We search 10 films with (110) faces that contain silicon for one with a maximum atomic spin moment of 2.568 μB. A deviation of up to 0.100 μB is accepted. Each candidate is calculated in turn with PBEsol in GPAW. The following table lists the mean nearest-neighbour distance of the candidates. Each value is taken from earlier calculations.

```
candidate	crystal structure	film	mean nearest-neighbour distance (Å)
CoSi(110)	CsCl type	9.7 Å	2.332
CoNiSiGe(110)	Pmm2	6.7 Å	2.320
Fe3Si(110)	Fm-3m	3.9 Å	2.384
MnCdCoSi(110)	P4mm	5.8 Å	2.421
CrCo2Si(110)	Heusler	5.9 Å	2.351
Mn2CdSi(110)	P4/mmm	3.9 Å	2.521
TiVSi4(110)	F222	6.0 Å	2.442
CoWSi(110)	–	8 Å, W at the surface	2.313
CoCuSi(110)	–	8 Å, Cu at the surface	2.252
NbFeCoSi(110)	F-43m	4.1 Å	2.359
```

Within films with (110) faces that contain silicon, crystals with a larger mean nearest-neighbour distance mostly show a larger maximum atomic spin moment. This comes from earlier results. It guides which candidate we try.

We start with CoCuSi(110). The calculation gives 0.415 μB. The value lies below the target. So the next candidate should have a larger mean nearest-neighbour distance. We take Fe3Si(110), whose mean nearest-neighbour distance is 2.384 Å. The result is 2.587 μB. This value is close enough to 2.568 μB. The search is complete after two runs.